## Which of the crystals that contain hafnium meets a target minimum direct gap

Target: a minimum direct gap of 3.53 eV, within 0.10 eV. Candidates: 17 crystals that contain hafnium. Method: PBEsol in the unnamed plane-wave code, one calculation per candidate. Earlier calculations already give the formation energy of each candidate:

| candidate | formation energy (eV/atom) |
|---|---|
| Hf2TiSiO8 (I-4m2) | -3.24 |
| KScHf2O6 (I-42m) | -3.15 |
| HfTi3S8 (Cm) | -1.27 |
| HfSiSn2O8 (Cmmm) | -2.35 |
| HfTiS4 (P2_1/m) | -1.41 |
| Lu2MgHfO6 (R3) | -3.38 |
| Zr4HfO10 (Immm) | -3.48 |
| Hf2SiSnO8 (Cmm2) | -2.78 |
| ZrHfSn2O6 (R3m) | -2.54 |
| SrSc2HfO6 (R32) | -3.29 |
| ZrHf2Pb3O9 (P4/mmm) | -2.52 |
| ZrHf2TiO8 (C222) | -3.40 |
| HfGe3O8 (Immm) | -2.11 |
| ZrHf2SiO8 (Amm2) | -3.14 |
| HfTiS4 (P-4m2) | -1.19 |
| BaSrHfTiO6 (P4/nmm) | -3.30 |
| ZrHfSe4 (P2_1/m) | -1.28 |

Earlier results for crystals that contain hafnium show that those with a higher formation energy mostly have a smaller minimum direct gap, which helps guide the choice.

We start with ZrHfSe4. Its minimum direct gap comes out at 0.52 eV.

That is too low, so a crystal with a lower formation energy is next: SrSc2HfO6, whose formation energy is -3.29 eV/atom. It gives 2.89 eV.

Too low, so the next pick has a lower formation energy. That is Zr4HfO10, at -3.48 eV/atom, and it comes out at 3.48 eV.

This crystal fits the target, and the search ends here.